Among 9 crystals that contain antimony, one with a minimum direct gap of 0.76 eV is sought, within 0.09 eV. The minimum direct gap comes from LDA runs in Quantum ESPRESSO, one candidate after the other.

Below is the formation energy for each candidate, as found in earlier calculations.

| candidate | structure | formation energy (eV/atom) |
|---|---|---|
| AlIn2Sb3 | I-4m2 | -0.101 |
| Ga3SbAsP | Imm2 | -0.234 |
| Li2NbSbO6 | R3 | -2.383 |
| LaSbO4 | Cmc2_1 | -2.657 |
| Al2SbAs | R3m | -0.272 |
| TaAg3Sb2O9 | P-3m1 | -1.449 |
| Al2BiSb | P-4m2 | -0.037 |
| LaPtSb | half-Heusler | -1.144 |
| ScNbCo2Sb2 | R3m | -0.701 |

Earlier results for crystals that contain antimony suggest that a higher formation energy usually comes with a smaller minimum direct gap. The search uses this.

For Ga3SbAsP, the first candidate, the minimum direct gap comes out as 0.29 eV. The last result is too low. A lower formation energy points to ScNbCo2Sb2 (-0.701 eV/atom), which gives 1.22 eV. Linear estimate: a formation energy of about -0.470 eV/atom. Nearest remaining candidate: Al2SbAs, at -0.272 eV/atom. Result: 0.48 eV. The search stops here. Judging by the results and the rule that guided the search, a crystal with 0.76 eV should have a formation energy from -0.701 eV/atom to -0.272 eV/atom. No candidate still untried has a formation energy in that window. The closest was Al2SbAs, with 0.48 eV.